**Finding the pressure that gives CdPbAs2 (P-4m2) a chosen lattice parameter c**

For CdPbAs2 (P-4m2), the lattice parameter c depends on the pressure. We look for the setting that gives 6.11 Å, within 0.02 Å, using PBE in GPAW 26.7.0. Runs can only be made at 0, 2, 4 and 8 GPa.

Our first run is at 0 GPa. It yields 6.23 Å.
Here the result is too high. Since pressure usually shortens the lattice parameters, we can tell where to look rather than guess. The next run uses 4 GPa, and it yields 6.06 Å.
Drawing a straight line through the last two results, we expect the target near 2.8 GPa. We run at 2 GPa, the closest setting available, and obtain 6.14 Å.
We have now tried 2 GPa and 4 GPa, which sit next to each other among the settings. Their results lie on either side of 6.11 Å, but neither is close enough. The best we can report is 2 GPa, with 6.14 Å. A straight line between the two points meets the target at roughly 2.7 GPa.